The search concerns which of 10 crystals with the rock-salt structure has a Debye temperature of 128.47 K to within 10.00 K. Candidates are evaluated one by one using PBEsol in VASP 6.6.1. For each candidate, the volume per atom obtained in earlier calculations is summarised in the table below.

| candidate | volume per atom (Å³) |
|---|---|
| TbBi | 31.0 |
| ZrSb | 24.1 |
| YSb | 28.6 |
| AgBr | 22.8 |
| GeC | 10.2 |
| KI | 43.1 |
| MgTe | 25.8 |
| PbO | 17.1 |
| CuCl | 15.7 |
| TaB | 11.9 |

Candidates are selected on the basis that, for crystals with the rock-salt structure, earlier results mostly link a larger volume per atom with a lower Debye temperature.

1. The search begins with MgTe, for which a Debye temperature of 290.58 K is calculated.
2. As the result is too high, TbBi is calculated next, its volume per atom of 31.0 Å³ being larger. It yields 177.99 K.
3. The result lies above the target, and the next candidate is therefore KI, whose volume per atom is larger at 43.1 Å³. A value of 130.96 K is obtained.

This result is within the tolerance, so this crystal was identified as the one sought.